Which of 10 films that contain chlorine has an electron affinity of 3.98 eV, within 0.20 eV? Candidates are calculated one at a time with LDA in Quantum ESPRESSO.

Known band gaps of the candidates, taken from earlier calculations:

| candidate | crystal structure | film | band gap (eV) |
|---|---|---|---|
| Li5Br2Cl3(11-20) | R-3m | 5.4 Å | 4.1 |
| CsLiGeCl6(111) | – | 11 Å, Li at the surface | 1.8 |
| YClO(101) | P4/nmm | 6.6 Å | 4.3 |
| RbKCl2(110) | P4/mmm | 12.5 Å | 4.8 |
| K2ICl(11-20) | R-3m | 4.5 Å | 3.9 |
| PbClF(100) | P4/nmm | 6.0 Å | 3.1 |
| CsAgGeCl6(111) | – | 11 Å, Ag at the surface | 1.4 |
| Zn3Hg3Cl2F10(100) | – | 10 Å, Cl at the surface | 0.4 |
| Cs2GeCl6(111) | Fm-3m | 17.1 Å | 2.0 |
| KAuCl4(100) | I4/mcm | 7.1 Å | 1.6 |

Within films that contain chlorine, earlier results mostly pair a larger band gap with a smaller electron affinity. The selection follows this.

For CsAgGeCl6(111), the first candidate, the calculated electron affinity is 6.00 eV. With the value too high, PbClF(100) comes next for its larger band gap of 3.1 eV, and it gives 3.22 eV. Below target, so the next pick is Cs2GeCl6(111), whose band gap, 2.0 eV, is smaller. Result: 4.69 eV. Result of this search: none. From the three runs and the rule that steered them, the wanted crystal should have a band gap of at least 2.0 eV and at most 3.1 eV. Checking the untried candidates turned up none in that range. Of the results obtained, the closest was Cs2GeCl6(111)'s, 4.69 eV.